The density of ZnCd2Te2Se (P3m1) should come to 5.75 g/cm³, within 0.01 g/cm³. The question is which biaxial strain in the (10-10) plane achieves this, and PBEsol calculations in VASP 6.6.1 settle it. Runs were possible at a fixed set of values, namely -1.6, -0.8, 0, +0.8 and +1.6 %.

A first run at -1.6 % returns 5.84 g/cm³. So far the value is too high. Physics tells us that stretching a crystal usually lowers its density. That points the search toward -0.8 %. The run there gives 5.79 g/cm³. A linear estimate from the last two runs puts the target near -0.16 %. We run at 0 %, the nearest setting. The result is 5.75 g/cm³. This meets the target closely enough, and the search ends.